The minimum direct gap of GaInN2 (R-3m) depends on the biaxial strain in the (0001) plane. Target: 2.03 eV, tolerance 0.02 eV. Each run is an HSE06@PBE calculation in GPAW. The crystal structures were relaxed beforehand with PBEsol. We can run at -3.6, -2.4, -1.2 and 0 % and at no other setting.

The first run is at -1.2 %. It gives 1.83 eV. That is too low. One run does not show which way to go, so a second run is made at -3.6 %. It gives 2.04 eV. That meets the target of 2.03 eV within the tolerance. No further runs are needed.